The aim was to find the thickness of a film with (111) faces at which the minimum direct gap of K2Se (antifluorite) reached 2.27 eV, within 0.01 eV. This was answered with PBE calculations in CP2K. Before these calculations, the structures had been relaxed with LDA. Only the settings 4.3, 8.6, 12.9 and 17.2 Å were available for the runs.

The first run, at 4.3 Å, gave 2.14 eV. After the first run at an extreme setting gave a value that was too low, the search was limited to settings on one side. The result for 8.6 Å was 2.22 eV. This moved toward the target without reaching it, so the search went further, to 17.2 Å, which gave 2.27 eV. With this the target was reached within the tolerance. The search took three runs in total.